## Finding the biaxial strain in the (001) plane that sets the density of Na6WSnO8 (P2)

This search looks for the biaxial strain in the (001) plane at which the density of Na6WSnO8 (P2) comes to 4.98 g/cm³, within 0.01 g/cm³. Each run uses PET-MAD-S 1.6 in UPET. Only the values -1.2, 0, +1.2 and +2.4 % can be sampled in the calculations.

The first run, at 0 %, gives 4.88 g/cm³. The value so far is too low. We know that stretching a crystal usually lowers its density. The next run therefore used −1.2 %. It gave 4.98 g/cm³. This is within the tolerance of the target. The search ends here.